Here I determine, with r2SCAN calculations in the unnamed plane-wave code, the share of Si replaced by Se at which SiO2 (rutile) has a lattice parameter c of 2.7138 Å within 0.0060 Å. My calculations cover 0, 6.25, 12.5 and 25 % and nothing else.

The run at 0 % comes first and gives 2.6688 Å. The first run uses the setting at one end of the range and gives a value that is too low. Only settings on one side remain, so 12.5 % comes next. It gives 2.7298 Å. The target lies between the results at 0 % and 12.5 %, so I try 6.25 %, which lies between them. It gives 2.7021 Å. Between 6.25 % and 12.5 % there is no further setting to try, and the target of 2.7138 Å lies between their results. Neither result is within the tolerance, so I report the closer one, 6.25 %, with 2.7021 Å. Linear interpolation suggests the target would be reached at about 8.9 %.